Tuning the mean nearest-neighbour distance of SnTe (rock salt): a search over pressure

The aim is to find the pressure at which the mean nearest-neighbour distance of SnTe (rock salt) reaches 3.1526 Å, to within 0.0020 Å. This is determined from calculations with r2SCAN in VASP 6.6.1. Runs can be carried out at 0, 0.5, 1, 1.5 and 2 GPa, and nowhere in between.

The first run, at 0 GPa, gives 3.1858 Å. At this stage the result is too high. It is known that pressure usually brings the atoms closer together, so the search moved to 1 GPa, which gave 3.1629 Å. On a linear estimate from the two latest runs, the target lies near 1.45 GPa. The nearest setting is 1.5 GPa, giving 3.1522 Å. This lies within the tolerance, so the search ends here.